For Co2NiRuSi8 (C2/m), I searched for the biaxial strain in the (100) plane that brings the density to 5.169 g/cm³ ± 0.010 g/cm³. All runs used PBEsol in VASP. I can only run calculations at the following settings: -2, -1, 0, +1 and +2 %.

Starting point: 0 %, result 5.287 g/cm³.
The last value was too high. Because stretching a crystal usually lowers its density, I chose +1 % for the next run, and it gave 5.231 g/cm³.
A straight line through the last two runs reaches the target at about +2.1 %. The nearest available setting is +2 %, which gave 5.170 g/cm³.
The result lies within the tolerance of the target, so no further runs are needed.